At what shear strain between [010] and [001] does the mean nearest-neighbour distance of MnCoSb2As2 (Pm) reach 2.437 Å, within 0.001 Å? To be settled by PBE calculations in VASP 6.6.1. Calculations are limited to the settings 0, +1.8, +3.6 and +5.4 %.

First run at 0 %: 2.443 Å. An end setting was used first and its value is too high. Only one side is left to search, and +1.8 % comes next, with 2.440 Å.

From a linear estimate the target lies at about +3.6 %. The run at +3.6 %, as near as is available, gives 2.437 Å. 2.437 Å at +3.6 % meets the target of 2.437 Å. Done in three runs.